This section describes a search for the thickness of a film with (110) faces that brings the band gap of Sc2AlN3 (I4/mmm) to 0.865 eV, within 0.020 eV. All runs use PBE in the unnamed code. Calculations are available only at the following settings: 4.4, 6.6, 8.8 and 11 Å.

At 4.4 Å, the starting point, the calculation returns 1.123 eV.

With the first run placed at the limit of the range and its value above the target, the choice of direction is fixed. The workflow proceeds to 6.6 Å, for which the result is 0.871 eV.

This value agrees with the target of 0.865 eV within the tolerance, so no further run is required.